Finding the pressure at which W2MoS9 (Cmmm) reaches a target lattice parameter a

Target: a lattice parameter a of 8.915 Å for W2MoS9 (Cmmm), with a tolerance of 0.008 Å. We vary the pressure and calculate each case with r2SCAN in the unnamed code. Only 0, 1, 2, 3 and 4 GPa are possible settings for a run here.

Starting from 0 GPa, we obtain 9.068 Å.

So far the result is too high. The physics helps here: pressure usually shortens the lattice parameters. Following that, we run 2 GPa and obtain 8.989 Å.

A straight line through the last two runs reaches the target at about 3.9 GPa. The nearest available setting is 4 GPa, and it gives 8.914 Å.

That is within the tolerance, so the search stops here.